The task is to find which of 14 crystals that contain iron has a net spin moment per atom of 0.50 μB, within 0.05 μB. The net spin moment per atom is calculated for one candidate at a time with PBEsol in Quantum ESPRESSO.

Values of density of states near the Fermi level for the candidates, as obtained in earlier calculations, are collected below.

| candidate | structure | DOS within 0.2 eV of the Fermi level (states/eV per atom) |
|---|---|---|
| FeCoNi2 | R3m | 1.183 |
| BaFe2PbO6 | P4/mmm | 0.226 |
| Fe2Pd3Pt3 | P4mm | 1.000 |
| Fe6PdPt | P4/mmm | 1.026 |
| La2TiFeO6 | Fm-3m | 0.254 |
| FeW3 | Fm-3m | 0.604 |
| AlFe3 | Fm-3m | 0.840 |
| FeNiPdPt | Pmmm | 0.821 |
| FeO | P4_2/mmc | 0.959 |
| FeCo2Ni4Cu | Pmm2 | 0.934 |
| Ta4Fe2IrOs | R-3m | 0.839 |
| Sr2FeNiO6 | Fm-3m | 0.409 |
| FePd | NiAs type | 0.892 |
| Ca2NbFeO6 | P4/mmm | 0.291 |

The selection relies on a trend seen in earlier results for crystals that contain iron: a higher density of states near the Fermi level mostly accompanies a larger net spin moment per atom.

The search begins with Sr2FeNiO6, which gives 0.43 μB. The result is too low. The next candidate therefore has a higher density of states near the Fermi level: FeW3, at 0.604 states/eV per atom, which gives 0.48 μB. The value is within the tolerance of the target, so this is the crystal that was looked for, and two runs were needed.